The question for CdGeP2 (I-42d) is at which biaxial strain in the (110) plane its band gap reaches 1.65 eV, within 0.01 eV. I am answering it with HSE06 calculations in VASP. I have set up calculations at 0, +0.8, +1.6 and +2.4 % only. Settings between these values are not possible.

My first calculation was at +1.6 %. The result is 1.58 eV. The value is below the target, and with a single point I cannot tell which way to move. I tried 0 % next and got 1.72 eV. A straight line through the last two runs reaches the target at about +0.80 %. The nearest available setting is +0.8 %, which gives 1.65 eV. With that, the target of 1.65 eV is met within the tolerance, after three runs in total.